The question here is which biaxial strain in the (001) plane gives TiSi2O6 (C2) a volume per atom of 14.97 Å³, to within 0.04 Å³. Calculations with PBE, run in VASP, are used to answer it. The possible settings for a run are limited to -1.5, -0.75, 0, +0.75 and +1.5 %, so the answer has to be found among these values.

A first calculation at 0 % returns 15.38 Å³.

The present result is too high, and stretching a crystal usually gives it more volume. This points to -1.5 % as the next setting. There the value comes out at 14.97 Å³.

That is within the tolerance, and no further run is needed.